**The strain along [010] under uniaxial stress at which TiSi (Cmmm) reaches the wanted density**

The question was which strain along [010] under uniaxial stress brings the density of TiSi (Cmmm) to 4.470 g/cm³, give or take 0.005 g/cm³. I answered it with PBEsol runs in VASP. The calculations can only be done at -3, -1.5, 0, +1.5 and +3 %, so those are the values to pick from.

The starting point was +3 %, which gave 4.408 g/cm³.
The value so far is too low. We know that stretching a crystal usually lowers its density. So I tried 0 % next. It gives 4.468 g/cm³.
This lies within the tolerance of the target. The search took two runs.